This page tracks a search: what biaxial strain in the (001) plane brings the volume per atom of KLaC2O6 (Cm) to 13.1 Å³, to within 0.1 Å³? The calculations use PET-MAD-S 1.6 in UPET. The workflow accepts only -1.5, 0, +1.5 and +3 % as settings, so the answer has to come from this list.

The first run, at 0 %, gives 13.4 Å³.

So far the result is too high. We know that stretching a crystal usually gives it more volume, so the next run uses -1.5 % and gives 13.2 Å³. That is close enough to the target of 13.1 Å³, and the search ends.